# AlH3 (R-3c): finding the pressure that gives the wanted change in volume per atom

I looked for the pressure that gives AlH3 (R-3c) a change in volume per atom of −9.84 %, allowing 0.70 % either way. The calculations use r2SCAN in GPAW. The available runs cover 5, 10, 15 and 20 GPa and nothing in between.

The first run, at 20 GPa, gives −24.59 %.

My first run used a setting at one end of the available range, and the value came out too low. That left only the settings on one side. I ran 10 GPa next, and it gave −16.33 %.

By a linear estimate from the last two runs, the target lies near 2.1 GPa. I run the closest available setting, 5 GPa, and get −10.01 %.

That is close enough, so no further runs were needed.